Search among crystals that contain titanium for a crystal with a given density

Among 14 crystals that contain titanium, we look for one with a density of 4.99 g/cm³ within 0.10 g/cm³, calculating candidates one at a time with PBE in CP2K.

For all candidates, the mean atomic mass is known beforehand and listed below.

```
candidate           mean atomic mass (u)
TiVO4 (Cm)                            27
TiNbSi2 (Pmm2)                        49
BaSrTi2O6 (Fm-3m)                     42
Ti3Bi4O12 (I4/mmm)                    62
ZrTi2WO8 (Pmmm)                       42
Ti2CdSi (Pmmm)                        59
TiGe2 (Fddd)                          64
HfTiNb2N4 (P2/m)                      59
TiSiO4 (Pmn2_1)                       23
TiAl2Mo (P4/mmm)                      49
Ti2N (I4_1/amd)                       37
Sr2ZrTiO6 (Pmm2)                      41
Ti3Pb3S2O2 (C2)                       86
HfTiSi2 (Pmn2_1)                      71
```

Earlier results for crystals that contain titanium show that those with a higher mean atomic mass mostly have a higher density, which guides the choice.

First, TiAl2Mo is calculated, giving 5.22 g/cm³.

This is too high, so a crystal with a lower mean atomic mass follows: BaSrTi2O6 (42 u), which gives 5.42 g/cm³.

Contrary to the rule of thumb, the result moved away from the target with BaSrTi2O6. Factors other than the mean atomic mass play a role, and we go on. A lower mean atomic mass should lower the result, so Sr2ZrTiO6 (41 u) is calculated next, giving 4.96 g/cm³.

The search therefore ends here, with this crystal as the one sought.